We want the minimum direct gap of Sr2H3I (P-3m1) to be 2.38 eV, within 0.04 eV. The question is which thickness of a film with (11-20) faces gives this. Calculations with LDA in SIESTA answer it. The atomic positions and cells had already been relaxed with PBE. The runs can be done at 4.2, 6.4, 8.5 and 10.6 Å. No other settings are possible.

Start with 8.5 Å. The calculation returns 2.52 eV. Too high. With one point we cannot tell which way to move. So we try 6.4 Å. The result is 2.89 eV.

The last step went the wrong way. So the next run is at 10.6 Å, on the other side. It gives 2.39 eV. This is within the tolerance, so the search ends.